This section describes a search among 9 crystals that contain nitrogen for a formation energy of −0.382 eV/atom, with a tolerance of 0.080 eV/atom. Calculations are performed with LDA in CP2K, one candidate at a time.

Earlier calculations provide the volume per atom for each candidate. These values are collected below.

<table>
<tr><th>candidate</th><th>volume per atom (Å³)</th></tr>
<tr><td>YSc6N7 (R-3m)</td><td>11.301</td></tr>
<tr><td>ScAl2InN4 (P3m1)</td><td>12.328</td></tr>
<tr><td>Ti4AlInN2 (P-6m2)</td><td>13.092</td></tr>
<tr><td>Al2PN (P-6m2)</td><td>15.834</td></tr>
<tr><td>Si5GeN8 (Cc)</td><td>10.545</td></tr>
<tr><td>ZnTe3N (C2/m)</td><td>23.464</td></tr>
<tr><td>Y2ScInN4 (C2/m)</td><td>12.763</td></tr>
<tr><td>AlAsPN (R3m)</td><td>16.045</td></tr>
<tr><td>Sc3AlN4 (Imm2)</td><td>12.056</td></tr>
</table>

In earlier results for crystals that contain nitrogen, the formation energy is mostly higher when the volume per atom is larger. The selection of candidates is based on this. The calculation of Sc3AlN4 is carried out first and gives −2.036 eV/atom. The last result falls short of the target. A candidate with a larger volume per atom is therefore calculated: AlAsPN (16.045 Å³), which yields −0.085 eV/atom. From the last two results, a linear estimate points to a volume per atom of roughly 15.438 Å³. Among those left, Al2PN is closest with 15.834 Å³. It returns −0.097 eV/atom. The last result exceeds the target. A candidate with a smaller volume per atom is therefore calculated: Ti4AlInN2 (13.092 Å³), which yields −1.434 eV/atom. The search was concluded without a match after four runs. Based on the results obtained and the rule used to guide the search, the sought crystal is expected to have a volume per atom between 13.092 Å³ and 15.834 Å³, but none of the untried candidates falls within this range. The closest result was obtained for Al2PN, with −0.097 eV/atom.